**Selection by maximum zone-centre phonon frequency without LO shift among crystals that contain zinc**

Which of 8 crystals that contain zinc has a maximum zone-centre phonon frequency without LO shift of 204.0 cm⁻¹, within 7.0 cm⁻¹? The maximum zone-centre phonon frequency without LO shift is calculated with PBEsol in VASP 6.6.1, one candidate at a time.

The table gives the mean atomic mass, already known, for every candidate.

| candidate | structure | mean atomic mass (u) |
|---|---|---|
| Mg5ZnSe6 | C2/m | 55.1 |
| ZnNiAu2 | P4/mmm | 129.5 |
| ScZn2Au | Heusler | 93.2 |
| Ca2Zn2SeS3 | P3m1 | 48.3 |
| NaZnF3 | cubic perovskite | 29.1 |
| Li2ZnCdP2 | R3m | 42.3 |
| ZnPt | P4/mmm | 130.2 |
| ZnNi2C | Heusler | 48.7 |

For crystals that contain zinc, earlier results link a higher mean atomic mass mostly to a lower maximum zone-centre phonon frequency without LO shift. The search uses this to choose candidates. NaZnF3 comes first and gives 476.7 cm⁻¹. To bring the value down, ZnPt with a higher mean atomic mass (130.2 u) is calculated next: 205.9 cm⁻¹. The result is within the tolerance, and this crystal is the one sought.